The question here is which shear strain between [001] and [010] brings the mean nearest-neighbour distance of ZrW2Mo (P2/m) to 2.7623 Å within 0.0010 Å. It is answered with PBE calculations in VASP. The choice is limited to 0, +1.5, +3 and +4.5 %, because runs were possible only at these settings.

Starting at 0 % gives a value of 2.7662 Å. With the first run at the limit of the range and its value too high, only the settings on the far side were left to try. +1.5 % came next and gave 2.7625 Å. The difference from the target is within the tolerance, and the search was complete after two runs.